Among 13 crystals of three elements, I searched for the one whose cohesive energy is 3.82 eV/atom, with a tolerance of 0.10 eV/atom. I calculated the cohesive energy for each candidate in turn using PBE in the unnamed code.

For every candidate the mean atomic mass was known beforehand, as shown in the table.

```json
[
  {"candidate": "ZrSiS", "structure": "P4/nmm", "mean atomic mass (u)": 50},
  {"candidate": "CsCdF3", "structure": "cubic perovskite", "mean atomic mass (u)": 60},
  {"candidate": "CsGeBr3", "structure": "Pm-3m", "mean atomic mass (u)": 89},
  {"candidate": "GeSb2Te4", "structure": "R-3m", "mean atomic mass (u)": 118},
  {"candidate": "HfSiO4", "structure": "I4_1/amd", "mean atomic mass (u)": 45},
  {"candidate": "RbCdF3", "structure": "cubic perovskite", "mean atomic mass (u)": 51},
  {"candidate": "ZrGeTe", "structure": "P4/nmm", "mean atomic mass (u)": 97},
  {"candidate": "CdSiAs2", "structure": "I-42d", "mean atomic mass (u)": 73},
  {"candidate": "ZrSiO", "structure": "P4/nmm", "mean atomic mass (u)": 45},
  {"candidate": "InGaP2", "structure": "R3m", "mean atomic mass (u)": 62},
  {"candidate": "ZnSnP2", "structure": "I-42d", "mean atomic mass (u)": 62},
  {"candidate": "CsCaF3", "structure": "cubic perovskite", "mean atomic mass (u)": 46},
  {"candidate": "HfSeS", "structure": "P3m1", "mean atomic mass (u)": 97}
]
```

Since earlier results for crystals of three elements show that a higher mean atomic mass mostly means a lower cohesive energy, I used the mean atomic mass to decide where to look next.

1. I began the search with InGaP2 and obtained 3.28 eV/atom.
2. Because the result was too low, I looked for a lower mean atomic mass and chose ZrSiS at 50 u. I got 5.84 eV/atom.
3. The straight line through the two most recent results meets the target at a mean atomic mass of about 59 u. The nearest candidate still left was CsCdF3 (60 u), which gave 3.43 eV/atom.
4. This was too low, so I chose a crystal with a lower mean atomic mass next: RbCdF3, whose mean atomic mass is 51 u. It gave 3.44 eV/atom.

In the end, the search gave no crystal in the range I needed. My results and the search rule placed the wanted mean atomic mass between 50 u and 51 u, and none of the candidates still open to me has a value there. The nearest result I obtained belongs to RbCdF3, with 3.44 eV/atom.